Finding a crystal with a chosen Drude plasma energy among crystals of space group R-3m that contain nitrogen

This section describes a search over 13 crystals of space group R-3m that contain nitrogen. The target is a Drude plasma energy of 4.829 eV, with a tolerance of 0.100 eV, and each Drude plasma energy is computed with r2SCAN in the unnamed code, one candidate at a time.

We start from results that are already available. Earlier calculations give the following values of volume per atom for the candidates.

<table>
<tr><th>candidate</th><th>volume per atom (Å³)</th></tr>
<tr><td>Al2PN</td><td>11.8</td></tr>
<tr><td>Hf3N2</td><td>13.9</td></tr>
<tr><td>ScHfN2</td><td>11.5</td></tr>
<tr><td>Zr2AlN</td><td>16.4</td></tr>
<tr><td>Ti2CN</td><td>9.8</td></tr>
<tr><td>YHfN2</td><td>12.9</td></tr>
<tr><td>LaZrN2</td><td>14.6</td></tr>
<tr><td>ScZrN2</td><td>11.7</td></tr>
<tr><td>ZrHfN2</td><td>11.8</td></tr>
<tr><td>Mg2Ni3N</td><td>11.5</td></tr>
<tr><td>Ti2AlN</td><td>13.2</td></tr>
<tr><td>W3N2</td><td>11.3</td></tr>
<tr><td>Zn2InN</td><td>15.0</td></tr>
</table>

In crystals of space group R-3m that contain nitrogen, as earlier results show, the Drude plasma energy mostly decreases as the volume per atom becomes larger. This served as our guide in the search. We start with Zr2AlN, which gives 4.147 eV. The result is below the target. We therefore pick Zn2InN, whose volume per atom is smaller at 15.0 Å³, and obtain 4.873 eV. Since this crystal meets the target, we stop here.